Crystals of space group I-4m2 screened by transverse speed of sound

Of 11 crystals of space group I-4m2, one with a transverse speed of sound of 1.4 km/s, within 0.1 km/s, is sought. Each candidate is calculated in turn with PBEsol in VASP.

Values of mean nearest-neighbour distance from earlier calculations are as follows.

```
candidate   mean nearest-neighbour distance (Å)
HfPdRuSi2                                 2.454
Al2GaP2N                                  2.155
MgZn2Te2Se                                2.581
InAu2Pd                                   2.882
KLiMnS2                                   2.605
ZrHf2TiN4                                 2.212
In3AsP2                                   2.566
Al2BAs2P                                  2.257
CaCoNiGe2                                 2.479
Zr2SiGeO8                                 1.764
LuYV2O8                                   1.802
```

Earlier results for crystals of space group I-4m2 show that those with a larger mean nearest-neighbour distance mostly have a lower transverse speed of sound. This guides the choice among the candidates.

First candidate: ZrHf2TiN4, with a transverse speed of sound of 4.1 km/s. Too high, so a crystal with a larger mean nearest-neighbour distance is next: InAu2Pd, with mean nearest-neighbour distance 2.882 Å. It gives 1.4 km/s. The result matches the target 1.4 km/s, so this is the crystal looked for. The search stops after two runs.